### Searching crystals of two elements for a given density

Here is the search for a density of 2.73 g/cm³, within 0.40 g/cm³, among 10 crystals of two elements. Each candidate was calculated in turn with PBEsol+D3(BJ) in Quantum ESPRESSO. Here are the known values of the mean atomic mass for all the candidates.

```json
[
  {"candidate": "MnPt3", "structure": "Cu3Au type", "mean atomic mass (u)": 160.0},
  {"candidate": "PbO", "structure": "P4/nmm", "mean atomic mass (u)": 111.6},
  {"candidate": "TiAu", "structure": "CsCl type", "mean atomic mass (u)": 122.4},
  {"candidate": "LiF", "structure": "rock salt", "mean atomic mass (u)": 13.0},
  {"candidate": "SnTe", "structure": "rock salt", "mean atomic mass (u)": 123.2},
  {"candidate": "HfC", "structure": "rock salt", "mean atomic mass (u)": 95.3},
  {"candidate": "TiPd", "structure": "P4/mmm", "mean atomic mass (u)": 77.1},
  {"candidate": "TiMo", "structure": "Cmmm", "mean atomic mass (u)": 71.9},
  {"candidate": "NiPt", "structure": "P4/mmm", "mean atomic mass (u)": 126.9},
  {"candidate": "CuPd", "structure": "R-3m", "mean atomic mass (u)": 85.0}
]
```

The guide here was a trend from earlier results for crystals of two elements, in which a higher mean atomic mass mostly comes with a higher density.

1. First up was SnTe, with a result of 6.89 g/cm³.
2. With the result too high, CuPd came next because of its lower mean atomic mass (85.0 u). It gave 11.00 g/cm³.
3. With CuPd, the value went the wrong way despite the rule of thumb. The mean atomic mass evidently isn't the whole story. Since the result was too high, I moved to a crystal with a lower mean atomic mass, LiF (13.0 u), and got 2.77 g/cm³.

That matches the target of 2.73 g/cm³, so the search among the crystals ended here after three runs.